Finding the pressure that gives RbCl (rock salt) the wanted minimum direct gap

I want to know at what pressure the minimum direct gap of RbCl (rock salt) comes to 5.60 eV, within 0.04 eV, and I determine this from PBE calculations run in CP2K. The settings open to me are 0, 1.5, 3, 4.5 and 6 GPa. Nothing in between can be run.

A first calculation at 3 GPa yields 5.27 eV. This is below the target, but one run alone does not show the trend. The second run, at 6 GPa, gives 5.61 eV. The result is within tolerance of the target, so no further runs are needed. Total: two runs. For exactly 5.60 eV, interpolation between the runs gives roughly 5.91 GPa.